The pressure at which Ta5NbRu6 (C2/m) reaches a chosen lattice parameter a

The task is to find the pressure at which Ta5NbRu6 (C2/m) has a lattice parameter a of 12.8152 Å, to within 0.0050 Å. The lattice parameter a is calculated with PET-OMAD-S in UPET. Keep in mind that the crystal can be computed at 0, 2, 4 and 6 GPa only.

We start at 6 GPa. The result is 12.7442 Å. It is known that pressure usually shortens the lattice parameters. Since the value so far is too low, this points the search toward 4 GPa, and that setting gives 12.7791 Å. The linear estimate from the last two runs is about 1.9 GPa. The closest setting we can use is 2 GPa, and there the result is 12.8150 Å. Since this value lies within the tolerance, no further run is needed.

Every calculation mentioned above appears in the table below, listed in the order it was run.

```
pressure (GPa)    a (Å)
6               12.7442
4               12.7791
2               12.8150
```